Of 14 crystals that contain phosphorus, one is sought whose effective electron mass comes to 0.08 mₑ, within 0.01 mₑ. Each candidate is calculated in turn with r2SCAN in the unnamed code. The following table lists the minimum direct gap for every candidate, taken from earlier calculations.

| candidate | structure | minimum direct gap (eV) |
|---|---|---|
| K4CdP2 | R-3m | 1.3 |
| NaSrIn3P4 | P-43m | 0.6 |
| Al4SbAsP2 | I-42m | 1.4 |
| Ga3CuP2S2 | P-4m2 | 1.1 |
| Al7Sb2As2P3 | R3m | 1.0 |
| Ga3As2P | Cmc2_1 | 1.3 |
| Ga4As3P | Amm2 | 1.2 |
| AlGa3P4 | P-43m | 1.9 |
| Ga3SbAsP | Imm2 | 0.7 |
| In3AsP2 | Imm2 | 0.7 |
| Li4Zn4AsP3 | P-43m | 1.3 |
| B3SbAsP | P3m1 | 1.6 |
| MgCdSi2P4 | I-4 | 1.7 |
| Al5Sb3P2 | R3m | 0.8 |

Among crystals that contain phosphorus, a larger minimum direct gap has mostly gone with a larger effective electron mass in earlier results, and the search uses this as a guide.

The first candidate is B3SbAsP, with an effective electron mass of 0.32 mₑ. To lower the result, a crystal with a smaller minimum direct gap is taken: Al5Sb3P2 (0.8 eV). Its result is 0.18 mₑ. The result is too high. A crystal with a smaller minimum direct gap follows, NaSrIn3P4 at 0.6 eV, and gives 0.08 mₑ. This is the crystal that was looked for, and the search stops here.